The target is a density of 4.455 g/cm³, within 0.100 g/cm³, and the candidates are 14 crystals that contain calcium. Calculations with PBEsol in VASP are run for one of them at a time.

The following table shows the mean atomic mass, which is known for every candidate.

| candidate | structure | mean atomic mass (u) |
|---|---|---|
| Ca2GeO4 | I4/mmm | 31.0 |
| CaMnCoP2 | I-4m2 | 43.2 |
| Ca2LaNbO6 | Fm-3m | 40.8 |
| CaHfO3 | P6_3/mmc | 53.3 |
| CaTi4P6O24 | R-3 | 22.9 |
| BaCaTa2O6 | Fm-3m | 63.5 |
| Ca2MgAs2H4O10 | P-1 | 22.0 |
| CaVSi | P4/nmm | 39.7 |
| CaMgSnPBr3 | Pmmm | 64.8 |
| CaMg2As2 | P-3m1 | 47.7 |
| CaZnSO | Pmm2 | 38.4 |
| CaHfO2 | R3m | 62.6 |
| CaBe2Sb2 | P-3m1 | 60.3 |
| CaGa2S4 | Cccm | 44.0 |

We are guided by earlier results for crystals that contain calcium, in which those with a higher mean atomic mass mostly show a higher density.

1. Our first choice is CaMnCoP2. The result is 5.104 g/cm³.
2. Since the value is too high, we pick a candidate with a lower mean atomic mass. That is CaZnSO, at 38.4 u, which yields 3.773 g/cm³.
3. Treating the last two results as lying on a straight line, we expect the target near a mean atomic mass of 40.9 u. We take Ca2LaNbO6, whose mean atomic mass of 40.8 u is closest, and get 4.399 g/cm³.

This crystal satisfies the requirement, and we can stop after three runs.